# Searching crystals of three elements for a crystal with a wanted bulk modulus

Which of 11 crystals of three elements has a bulk modulus of 109.46 GPa, within 6.00 GPa? We calculate the bulk modulus one candidate at a time with PET-OMat-S in UPET. We start from the mean nearest-neighbour distance of the candidates, as found in earlier calculations.

```
candidate,structure,mean nearest-neighbour distance (Å)
AlNiPt,P3m1,2.4922
Al8P3N5,P3m1,2.0206
Cd3CoS4,Amm2,2.4224
NaGeI3,P2_1/m,2.8612
Co2RhIr,Pmm2,2.5613
Sc2TlBi3,P-6m2,3.0585
HfNiSi2,P4/mmm,2.7079
VAgTe2,R-3m,2.8499
HgRu2Si,P4/mmm,2.6089
Mn2ZnAl,P4/mmm,2.6205
Ni2Cu2Ir,I4/mmm,2.5057
```

In earlier results for crystals of three elements, candidates with a larger mean nearest-neighbour distance were mostly those with a lower bulk modulus. This informs which one we try next.

The first candidate is Ni2Cu2Ir, with a bulk modulus of 192.85 GPa.

The result is above the target. Next is NaGeI3, with a larger mean nearest-neighbour distance of 2.8612 Å, giving 3.98 GPa.

Fitting a straight line to the last two results gives a mean nearest-neighbour distance near 2.6627 Å. Running Mn2ZnAl, at 2.6205 Å, yields 103.03 GPa.

By a linear estimate the target lies at a mean nearest-neighbour distance of about 2.6049 Å. HgRu2Si (2.6089 Å) is the nearest candidate left and gives 170.18 GPa.

The search ends without a hit. Going by the results so far and the rule we followed, the mean nearest-neighbour distance of the wanted crystal should lie between 2.6089 Å and 2.6205 Å. None of the untried candidates meets this. For reference, the nearest result was 103.03 GPa, for Mn2ZnAl.